Aim: find among 15 crystals of space group R3m one whose maximum zone-centre phonon frequency without LO shift is 912.4 cm⁻¹, within 30.0 cm⁻¹. Candidates are run one by one with PBE in VASP.

The table below gives the mean nearest-neighbour distance of every candidate, taken from earlier calculations.

| candidate | mean nearest-neighbour distance (Å) |
|---|---|
| AlGa4As5 | 2.49 |
| Zn2BeHg2Te5 | 2.67 |
| GaInN2 | 2.02 |
| MgSiN2 | 1.79 |
| Al2In3Sb3As2 | 2.68 |
| AlAuAsBr | 2.42 |
| Al2PN | 2.04 |
| Zn5SeS4 | 2.37 |
| Al2In2Sb3As | 2.68 |
| RbIO3 | 2.09 |
| Ga2In3Sb2As3 | 2.63 |
| Mg5Se2S3 | 2.49 |
| MnCdS2 | 2.46 |
| Ge4Sn | 2.53 |
| BaCO3 | 1.60 |

As a guide: in earlier results for crystals of space group R3m, a larger mean nearest-neighbour distance usually came with a lower maximum zone-centre phonon frequency without LO shift.

A first run on MnCdS2 returns a maximum zone-centre phonon frequency without LO shift of 291.7 cm⁻¹. As the result is below the target, the next candidate should have a smaller mean nearest-neighbour distance. MgSiN2, at 1.79 Å, comes out at 1029.5 cm⁻¹. Linear estimate from the last two results: a mean nearest-neighbour distance of about 1.90 Å. The closest remaining candidate is GaInN2, at 2.02 Å, which gives 621.2 cm⁻¹. Stopping here. The target was 912.4 cm⁻¹, and the results together with the guiding rule put the mean nearest-neighbour distance between 1.79 Å and 2.02 Å. No candidate still to be tried falls within that window. The nearest we got was MgSiN2's value of 1029.5 cm⁻¹.